This search looks for the thickness of a film with (100) faces at which ThSO (P4/nmm) reaches a minimum direct gap of 3.60 eV, within 0.08 eV. I ran the calculations with TPSS in VASP. All structures used here had first been relaxed with r2SCAN. The available settings are limited to 3.9, 5.9, 7.9 and 9.8 Å, and I have no runs at any other value.

The first run, at 5.9 Å, gave 2.56 eV.

With the value too low and only one run done, I chose 3.9 Å as a probe. It gave 3.65 eV. The result lies within the tolerance of the target, so no further runs are needed.